## Screening of crystals of space group Cmcm for minimum optical phonon frequency

Which of 12 crystals of space group Cmcm has a minimum optical phonon frequency of 120 cm⁻¹, within 4 cm⁻¹? The minimum optical phonon frequency is calculated for one candidate at a time with PET-OMAD-S in UPET. The mean atomic mass of each candidate is already known:

```
candidate,mean atomic mass (u)
NbSi2,50
YGe,81
TiNb2N3,46
ZrNi,75
TiSi2,35
HfPd,142
AgAu2Sn,155
Al2Cu,39
Cu2AuSn,111
NbGe2,79
HfSi2,78
ZrSi2,49
```

The choice is guided by earlier results for crystals of space group Cmcm, in which the minimum optical phonon frequency is mostly lower where the mean atomic mass is higher.

For HfSi2, the first candidate, the minimum optical phonon frequency comes out as 115 cm⁻¹. To raise the result, ZrNi, with a lower mean atomic mass of 75 u, is calculated next: 123 cm⁻¹. This crystal meets the criterion, and the search concludes after two runs.